**Li2O (antifluorite): finding the pressure that gives the wanted minimum optical phonon frequency**

The task is to find the pressure that brings the minimum optical phonon frequency of Li2O (antifluorite) to 534 cm⁻¹, within 4 cm⁻¹. Calculations with PBEsol in VASP answer it. At present the workflow accepts just the settings 0, 2.5, 5 and 10 GPa.

At 0 GPa, the first calculation yields 451 cm⁻¹.

At the outermost setting the first run gives a value that is too low. The remaining candidates all lie on one side, and the next run, with 2.5 GPa, gives 474 cm⁻¹.

A straight line through the last two runs reaches the target at about 9.0 GPa. The nearest available setting is 10 GPa, and it gives 536 cm⁻¹.

That meets the tolerance, and the search for 534 cm⁻¹ ends here.